## A search through elemental crystals for a given elastic constant C44

This search aims to find which of 10 elemental crystals reaches an elastic constant C44 of 102 GPa, to within 5 GPa. The calculations use AM05 in SIESTA, one crystal after another.

For every candidate, the volume per atom is known from previous calculations, as the following table shows.

```
candidate	volume per atom (Å³)
Co (fcc)	10.38
Ge (P6_3/mmc)	23.50
Cu (fcc)	11.18
Ag (bcc)	17.01
Cr (bcc)	11.14
Mo (bcc)	15.35
Mg (bcc)	22.43
Sc (bcc)	24.01
Al (fcc)	15.82
C (diamond)	5.66
```

Past results for elemental crystals suggest that a larger volume per atom mostly comes with a lower elastic constant C44. The search leans on that tendency when picking candidates. To start with, Co is calculated and gives 158 GPa. The value lies above the target. A larger volume per atom is needed, and Cu, with 11.18 Å³, gives 105 GPa. That is within the tolerance, so this crystal is the one the search was looking for, found after two runs.